Aim: find the biaxial strain in the (100) plane at which CrMoSi2 (P2_1) has a strain normal to the plane of 0.6 %, within 0.1 %. Method: PBEsol, run in VASP 6.6.1. The available settings are -1.6, -0.8, +0.8 and +1.6 %, and no others.

First run at +0.8 %: the result is −0.5 %. The value so far is too low. Since a crystal that is stretched in a plane usually gets thinner across it, the next setting is −0.8 %, on the side this points to. It gives 0.5 %. The result is within the tolerance. The search is complete after two runs.